Calculations with HSE06@PBE in GPAW are used to find at which number of layers the electron affinity of ZrS2 (CdI2 type) equals 4.978 eV, within 0.006 eV. Structural relaxation was done beforehand with PBE+D3(BJ), a different method from that of the calculations themselves. Calculations are available only at 1, 2, 3 and 4 layers.

The calculation at 1 layer, the first in the series, gives 4.854 eV. At the first setting, which lies at the edge of the range, the value was too low. The search continues on the only side left, with 2 layers, and the result is 4.925 eV. The last step helped but fell short, so 3 layers, further on, comes next. It yields 4.959 eV. Going further in the same direction, the next run is at 4 layers, which gives 4.976 eV. This meets the target of 4.978 eV within the tolerance, which ends the search.